We want the biaxial strain in the (11-20) plane that brings the mean nearest-neighbour distance of YAl3Ga2N6 (P3m1) to 1.9464 Å, to within 0.0010 Å. Calculations with PET-OMAD-S in UPET 0.3.1 are used to find it. Only the settings 0, +1, +2 and +3 % can be used for runs.

The first run, at 0 %, gives 1.9379 Å. The current value is too low. Since stretching a crystal usually moves its atoms apart, the next setting has to lie on the side that corrects this, which is +1 %. It gives 1.9460 Å. That is close enough to 1.9464 Å to fall within the tolerance, and the search stops after two runs.